**Search for a given volume per atom in crystals of space group R3m**

Which of 12 crystals of space group R3m reaches a volume per atom of 20.37 Å³, within 1.00 Å³? PBE calculations in VASP 6.6.1 test one candidate at a time. Below, the mean atomic mass of each candidate, known in advance.

```
candidate	mean atomic mass (u)
BaErB4	58
Ga2AsN	57
MgB5	13
La2BeSe4	86
In2S	87
In2B	80
GaP	50
CrSiS	37
LuF4	50
ZrBrCl3	55
AlN	20
CdTeSe3	95
```

Since a higher mean atomic mass has mostly meant a larger volume per atom for crystals of space group R3m in earlier results, the next candidate is picked by its mean atomic mass. Starting with CdTeSe3, the calculated volume per atom is 28.85 Å³. This is too high. The next candidate should have a lower mean atomic mass. In2B, at 80 u, gives 20.17 Å³. This crystal is the one the search was looking for.